There are 11 crystals that contain zinc to choose from. The aim is a density of states near the Fermi level of 0.834 states/eV per atom, within 0.030 states/eV per atom. Candidates are calculated one after the other with rSCAN in GPAW. The structures used here come from an earlier relaxation with r2SCAN. We already know the mean atomic mass of all candidates. It is listed below.

```
candidate,structure,mean atomic mass (u)
Zn2Ge,antifluorite,67.80
HfTaZnPt,P4mm,154.97
Zn2AuGe,F-43m,100.09
ZrTaZnPt,P4mm,133.16
Zn2AsBr,R-3m,71.40
TiZnH6,R-3m,14.91
Zn3TeSeS,P3m1,72.46
ZnSiN2,P-6m2,30.37
TaZn3,Cu3Au type,94.27
Zn2BiBr,R-3m,104.91
LiMg2Zn,Heusler,30.23
```

Earlier results for crystals that contain zinc show a pattern. Those with a higher mean atomic mass mostly have a higher density of states near the Fermi level. This guides the choice of candidates.

1. The starting candidate is Zn3TeSeS. The value obtained is 0.188 states/eV per atom.
2. The result lies below the target. We therefore turn to a crystal with a higher mean atomic mass: HfTaZnPt, at 154.97 u. Its value is 0.817 states/eV per atom.

The search is complete after two runs. This is the crystal sought.